# Net spin moment per atom of crystals that contain cobalt: search for a set value

We seek, among 12 crystals that contain cobalt, one whose net spin moment per atom is 1.073 μB within 0.040 μB, calculating the net spin moment per atom of one candidate at a time with PBEsol in GPAW 26.7.0.

The density of states near the Fermi level of each candidate is known from earlier calculations:

<table>
<tr><th>candidate</th><th>DOS within 0.2 eV of the Fermi level (states/eV per atom)</th></tr>
<tr><td>Co7Ru (Im-3m)</td><td>1.47</td></tr>
<tr><td>Co4Cu (Cm)</td><td>0.98</td></tr>
<tr><td>CoCuAg2 (Pmm2)</td><td>0.95</td></tr>
<tr><td>Co2Ni (I4/mcm)</td><td>1.15</td></tr>
<tr><td>CdCoS2 (R3m)</td><td>0.57</td></tr>
<tr><td>Co2NiPt (C2/m)</td><td>1.04</td></tr>
<tr><td>Co5NiCu2 (P4/mmm)</td><td>1.10</td></tr>
<tr><td>AlCoAg (P3m1)</td><td>0.77</td></tr>
<tr><td>AlCo2 (cubic Laves)</td><td>1.27</td></tr>
<tr><td>Co3Ni3Cu2 (P4mm)</td><td>1.18</td></tr>
<tr><td>Co2PtRh (P2/m)</td><td>1.39</td></tr>
<tr><td>FeCo2 (P-6m2)</td><td>1.62</td></tr>
</table>

Among crystals that contain cobalt, a higher density of states near the Fermi level has mostly gone with a larger net spin moment per atom in earlier results. The choice of candidate follows this trend.

Starting with Co7Ru, the net spin moment per atom comes out as 1.692 μB. The result exceeds the target. Next: Co2NiPt, whose density of states near the Fermi level is lower (1.04 states/eV per atom). Result: 1.100 μB. The target is 1.073 μB, and this crystal meets it. Total: two runs.